# A crystal of specified band gap from crystals of space group I4_1/a

Among 8 crystals of space group I4_1/a, one with a band gap of 2.45 eV, within 0.07 eV, is sought. Candidates are calculated one at a time with LDA in SIESTA 5.4.2. Before these calculations, each structure was relaxed with PBEsol.

The candidates, with their known mean atomic mass:

| candidate | mean atomic mass (u) |
|---|---|
| ZrHfO4 | 55.62 |
| BaMoO4 | 49.55 |
| MoPbO4 | 61.19 |
| WPbS4 | 86.55 |
| TiGeO4 | 30.75 |
| ZrTiO4 | 33.85 |
| SrMoO4 | 41.26 |
| ZrSiO4 | 30.55 |

In earlier results for crystals of space group I4_1/a, the band gap is mostly smaller where the mean atomic mass is higher. Candidates are chosen accordingly.

For TiGeO4, the first candidate, the band gap is 2.62 eV. This is too high, so a crystal with a higher mean atomic mass comes next: ZrTiO4, with 33.85 u. It gives 3.10 eV. With ZrTiO4, the result moves away from the target despite its mean atomic mass. The search proceeds. To bring the value down, SrMoO4 with a higher mean atomic mass (41.26 u) is calculated next: 3.58 eV. SrMoO4 moved the result away from the target, so the mean atomic mass is not the only factor. The search continues. To bring the value down, MoPbO4 with a higher mean atomic mass (61.19 u) is calculated next: 2.47 eV. With the result inside the tolerance of the target, this crystal is the one sought. The search took four runs.